To find where the mean nearest-neighbour distance of AlIn2N3 (Cmc2_1) equals 2.060 Å within 0.001 Å, we vary the biaxial strain in the (001) plane and calculate each setting with PBE in VASP 6.6.1. We compute this quantity only at 0, +1, +2 and +3 %.

We start at 0 % and obtain 2.039 Å.

Because stretching a crystal usually moves its atoms apart and the present value is too low, we choose +2 % as the next setting. It gives 2.060 Å. This result lies within the tolerance, and the search ends.